# Biaxial strain in the (001) plane required for a target density in Sr2SnPbO6 (C2/m)

At which biaxial strain in the (001) plane does the density of Sr2SnPbO6 (C2/m) come to 6.818 g/cm³, within 0.020 g/cm³? Calculations with CHGNet 0.3.0+D3(BJ) in the chgnet package answer this. Calculations can be run only at the following settings: 0, +1.5, +3 and +4.5 %.

The search begins at 0 %. The result is 6.916 g/cm³.

So far the result is too high. It is known that stretching a crystal usually lowers its density, and this points to +3 % as the next setting. That run gives 6.707 g/cm³.

A linear estimate from the last two runs puts the target at about +1.4 %. We run the nearest available setting, +1.5 %, and get 6.814 g/cm³.

At +1.5 %, the result is 6.814 g/cm³, which meets the target. The search took three runs.

The runs discussed so far are summarized below, in the sequence in which they were performed.

```
strain (%),density (g/cm³)
0,6.916
3,6.707
1.5,6.814
```